Goal: find, among 9 crystals that contain arsenic, a crystal whose density is 4.971 g/cm³ within 0.090 g/cm³. Calculations use r2SCAN in the unnamed plane-wave code, one candidate at a time.

Candidates and their known mean atomic mass:

| candidate | mean atomic mass (u) |
|---|---|
| Al2In3As5 (R3m) | 77 |
| Ga5Sb3As2 (Imm2) | 86 |
| Sc5As4Se (I4/m) | 60 |
| Ga3In4AsP6 (Cm) | 66 |
| LiAsSe2 (R-3m) | 60 |
| CaMg2AsN (C2/m) | 36 |
| In3SbAs2 (Cmc2_1) | 103 |
| Al4SbAsP2 (Pm) | 46 |
| AlBAs2 (Pmn2_1) | 47 |

Within crystals that contain arsenic, earlier results mostly pair a higher mean atomic mass with a higher density. The selection follows this. First candidate: CaMg2AsN, with a density of 2.777 g/cm³. Since this falls short, a candidate with a higher mean atomic mass is chosen: Al2In3As5 (77 u), which returns 4.911 g/cm³. Close enough to 4.971 g/cm³. This crystal is the one, found after two runs.